Calculations with PBE in Quantum ESPRESSO are used to find at which share of Hf replaced by Zr the volume per atom of Hf4Ni7Ge6 (Im-3m) comes to 14.70 Å³, within 0.01 Å³. Only the settings 0, 25, 50, 75 and 100 % can be used.

We start at 100 %. The result is 14.78 Å³. The first run was at an end of the available range, and the result came out too high. This leaves settings on one side only. The next choice is 75 %, which gives 14.73 Å³.

A straight line through the last two runs reaches the target at about 60 %. The nearest available setting is 50 %. It gives 14.70 Å³. This lies within the tolerance. The search stops here, after three runs.